Which of 10 crystals of space group I-42d has a band gap of 0.55 eV, within 0.08 eV? The band gap is calculated for one candidate at a time with PBE+D3(BJ) in VASP 6.6.1. The crystal structures had been relaxed beforehand with PBE.

For all candidates, the mean atomic mass is available in advance, as follows.

| candidate | mean atomic mass (u) |
|---|---|
| MgGeAs2 | 62 |
| MgGeP2 | 40 |
| RbPH2O4 | 23 |
| GaCuS2 | 49 |
| GaCuTe2 | 97 |
| GaCuSe2 | 73 |
| ZnGeP2 | 50 |
| InAgSe2 | 95 |
| AgBS2 | 46 |
| AuBS2 | 68 |

For crystals of space group I-42d, previous results indicate that the band gap is mostly smaller where the mean atomic mass is higher. The choice of candidates is guided accordingly.

GaCuTe2 is calculated first. Its band gap is 0.19 eV. Being too low, the last result points to a lower mean atomic mass. InAgSe2, with 95 u, is calculated next and gives 0.00 eV. The value for InAgSe2 runs counter to the rule of thumb, moving away from the target. Mean atomic mass is therefore not the sole guide, and further candidates are considered. Since the value falls short of the target, the next candidate has a lower mean atomic mass. This is GaCuSe2 (73 u), which yields 0.00 eV. The last value being too low, MgGeAs2 follows, with a lower mean atomic mass of 62 u. It returns 0.54 eV. This candidate satisfies the target within the tolerance, which completes the search after four runs.